Progress on finding the pressure that gives Ga3B3AsN5 (P3m1) the wanted density

At what pressure does the density of Ga3B3AsN5 (P3m1) come to 5.37 g/cm³, within 0.01 g/cm³? To answer this, we ran calculations with rev-vdW-DF2 in VASP 6.6.1 at a sequence of settings. The set of settings we were able to run comprises 0, 0.5, 1 and 2 GPa and nothing else.

We began at 0 GPa and obtained 5.27 g/cm³.

Since pressure raises the density, and the value found so far was too low, the search shifted to 1 GPa, where the result was 5.33 g/cm³.

From a linear estimate based on the last two runs we expected the target at about 1.67 GPa, so we ran at 2 GPa, the closest setting available, and obtained 5.37 g/cm³.

This lies within the tolerance, so the search ended here after three runs.